### Which of the films with (11-20) faces has the surface energy I want?

Among 15 films with (11-20) faces I want to find one with a surface energy of 1.3 J/m², within 0.1 J/m². The surface energy is computed with PBEsol in VASP 6.6.1 for one candidate after another.

For each candidate the mean nearest-neighbour distance is already available from earlier calculations. I list them here.

| candidate | crystal structure | film | mean nearest-neighbour distance (Å) |
|---|---|---|---|
| ZrNbCN(11-20) | R3m | 8.0 Å | 2.12 |
| Cd4Te2SeS(11-20) | R3m | 8.8 Å | 2.62 |
| MgSiN2(11-20) | R3m | 9.2 Å | 1.77 |
| FeNiPt(11-20) | P3m1 | 4.0 Å | 2.41 |
| LiCoO2(11-20) | R-3m | 8.4 Å | 1.90 |
| TiMoN(11-20) | P3m1 | 6.0 Å | 1.99 |
| Ge2TeSe(11-20) | R3m | 4.0 Å | 2.64 |
| Y2CoAgSb2(11-20) | R3m | 4.6 Å | 2.59 |
| ZrWC(11-20) | P3m1 | 7.8 Å | 2.11 |
| HgSnN2(11-20) | R3m | 7.1 Å | 2.05 |
| PdTe2(11-20) | CdI2 type | 10.1 Å | 2.61 |
| ZnHgSeS(11-20) | P3m1 | 6.0 Å | 2.38 |
| HfBe2(11-20) | P6/mmm | 3.8 Å | 2.32 |
| Al5As4P(11-20) | R3m | 6.0 Å | 2.42 |
| ZnCdTeSe(11-20) | R3m | 6.4 Å | 2.50 |

Earlier results tell me that, for films with (11-20) faces, the surface energy mostly goes down when the mean nearest-neighbour distance goes up. This guides which candidate I try next.

1. I start with FeNiPt(11-20), whose surface energy comes out at 2.4 J/m².
2. Too high, then. I move to Ge2TeSe(11-20), whose mean nearest-neighbour distance is larger at 2.64 Å, and get 0.3 J/m².
3. A straight line through the last two results puts the target at a mean nearest-neighbour distance of about 2.53 Å. Of the crystals left, ZnCdTeSe(11-20) comes nearest, at 2.50 Å, and it gives 0.4 J/m².
4. That is too low, so I turn to a crystal with a smaller mean nearest-neighbour distance: Al5As4P(11-20), at 2.42 Å. It gives 0.9 J/m².

After four runs, I have to stop the search here. From the results so far and the rule that guided it, the crystal I want should have a mean nearest-neighbour distance between 2.41 Å and 2.42 Å, but none of the candidates I have not yet tried falls in that range. The closest I came was Al5As4P(11-20), with 0.9 J/m².